For Sr4V3O10 (I4/mmm), we look for the biaxial strain in the (001) plane that gives a volume per atom of 12.906 Å³ (within 0.020 Å³). Calculations with SevenNet-l3i5 in SevenNet will tell us. The available settings are -1, -0.5, 0, +0.5 and +1 %. No values in between can be computed here.

We start at -1 %. The result is 12.659 Å³.

Physics tells us that stretching a crystal usually gives it more volume. The value is too low, so we step to -0.5 %. The result is 12.724 Å³.

A linear estimate from the last two runs puts the target near +0.90 %. We take the closest setting we have, +1 %. The result is 12.957 Å³.

A linear estimate gives about +0.67 %. We pick +0.5 %, the closest available setting. The run gives 12.876 Å³.

No setting reaches the target. The target of 12.906 Å³ lies between the results for +0.5 % and +1 %, which are neighbours, but neither is within the tolerance. The closest is +0.5 %, with 12.876 Å³. A straight line between the two results reaches the target at about +0.69 %.